Which of 10 films that contain arsenic has an electron affinity of 3.907 eV, within 0.030 eV? The electron affinity is calculated with r2SCAN in GPAW, one candidate at a time. All structures were relaxed with PBE before these calculations. Earlier calculations give the following values of band gap for the candidates.

```
candidate       crystal structure                    film  band gap (eV)
InBBiAs(11-20)                R3m                   4.1 Å            1.0
Al2GaAs3(100)                Imm2                  10.2 Å            1.1
Ga2BAs3(100)                 Imm2                   7.6 Å            0.8
Ga5AsP4(100)                 Imm2                   3.9 Å            2.2
LiGaAsI(11-20)                R3m                  10.4 Å            1.3
LiBeAs(100)                     –  9 Å, Li at the surface            1.4
AlInAsP(11-20)                R3m                  12.4 Å            1.4
GaAs(110)             zinc blende                  10.2 Å            1.1
AlAs(110)             zinc blende                  12.2 Å            1.4
GaInAsN(11-20)               P3m1                   7.6 Å            0.8
```

In earlier results for films that contain arsenic, the electron affinity is mostly smaller when the band gap is larger. This relation is used to select the next candidate.

The calculation for InBBiAs(11-20), chosen first, gives an electron affinity of 3.969 eV.

The result is too high. The next candidate, GaAs(110), has a larger band gap (1.1 eV) and gives 4.079 eV.

For GaAs(110), the result departed from the target, in contrast to the expected trend. This shows that the band gap alone does not decide the result. The search continues. With the result too high, the search turns to a larger band gap. LiGaAsI(11-20), with 1.3 eV, gives 3.899 eV.

This crystal therefore meets the criterion, and the search stops after three runs.